The task is to find the biaxial strain in the (001) plane at which the mean nearest-neighbour distance of Ga2O3 (C2/m) reaches 1.9090 Å, within 0.0010 Å. This is determined by calculations with PBE+D3(BJ) in CP2K. Permitted settings for the runs: 0, +1.5, +3 and +4.5 %.

At +3 %, the calculated value is 1.9016 Å.

The current result is too low. Since stretching a crystal usually moves its atoms apart, the next run uses +4.5 %, on the side this indicates. It gives 1.9089 Å.

At +4.5 %, the value of 1.9089 Å meets the target. No further runs are needed.